The question is this. At which share of Rh replaced by Au does the density of MgRh (CsCl type) reach 9.158 g/cm³, within 0.200 g/cm³? Calculations with PET-OMAD-S in UPET 0.3.1 will answer it. The choice of setting is limited. A run can be made at 0, 25, 50, 75 and 100 % only.

At 25 %, the starting point, the value is 8.295 g/cm³. The value is too low, but one run gives no direction. A further run at 0 % is needed. It yields 7.221 g/cm³. The last two runs define a straight line. It meets the target at roughly 45 %. The closest setting available is 50 %, with a result of 9.246 g/cm³. This is within the tolerance. No further run is needed.

All runs are collected in the following table. They appear in the order of calculation.

```
share replaced (%)  density (g/cm³)
25                            8.295
0                             7.221
50                            9.246
```